We want to know at which biaxial strain in the (001) plane the density of VW (Cmmm) comes to 13.741 g/cm³, give or take 0.030 g/cm³. The calculations were done with PBEsol in Quantum ESPRESSO 7.5. Keep in mind that we can run it at -2, -1, 0, +1 and +2 %, and at no other setting.

I started at 0 %, which gave 13.611 g/cm³.

Up to now the value is too low. It is known that stretching a crystal usually lowers its density. Following that, the search moves on to -1 %, where the result is 13.739 g/cm³.

This result is close enough to 13.741 g/cm³, so no further runs are needed. The search took two runs in total.